Search among 13 films that contain indium for a band gap of 0.908 eV, tolerance 0.050 eV. Each candidate run separately with PBEsol in GPAW 26.7.0. Each candidate already has a calculated mean nearest-neighbour distance. The values are below.

```
candidate          crystal structure                     film  mean nearest-neighbour distance (Å)
In6SbAs5(010)                     Cm                   19.6 Å                                2.638
Cs2NaInCl6(110)                Fm-3m                    7.4 Å                                2.725
InBi(001)                     P4/nmm                   14.6 Å                                3.067
Ba5Mg3In2Ge5(100)                  –  12 Å, In at the surface                                2.998
In8CuAu(010)                    C222                   17.9 Å                                2.729
GaInBi2(001)                   P-4m2                   19.1 Å                                2.999
InSb(100)                          –   8 Å, Sb at the surface                                2.999
Al2InP3(010)                    Imm2                   17.8 Å                                2.383
InPb(010)                          –  10 Å, In at the surface                                3.229
In3SbAs2(100)                  I-4m2                    4.4 Å                                2.624
ScAlIn2As4(11-20)               P3m1                    8.4 Å                                2.538
YScInN3(010)                    Imm2                    7.0 Å                                2.271
AlIn2P2N(11-20)                 P3m1                    5.8 Å                                2.231
```

Among films that contain indium, earlier results link a larger mean nearest-neighbour distance to a smaller band gap in most cases. The choice follows this. First calculation, In8CuAu(010): 0.000 eV. Too low a result points to a smaller mean nearest-neighbour distance, and Al2InP3(010), at 2.383 Å, is calculated next, yielding 0.932 eV. This is the crystal we were looking for. The search ends.